Calculations with PBE in GPAW are used to find a pressure for In2Ge2O7 (C2/m). At that setting, the lattice parameter c should equal 4.960 Å within 0.006 Å. Calculations are available only at the following settings: 0, 3, 6 and 12 GPa.

A first calculation at 3 GPa yields 4.990 Å.

So far the result is too high. It is known that pressure usually shortens the lattice parameters. The search therefore moves to 12 GPa. The value there is 4.905 Å.

On a linear estimate, the target lies at about 6.2 GPa. The nearest setting we can use is 6 GPa. There the value is 4.958 Å.

This meets the target. At 6 GPa, the value is 4.958 Å, close enough to 4.960 Å. The search took three runs.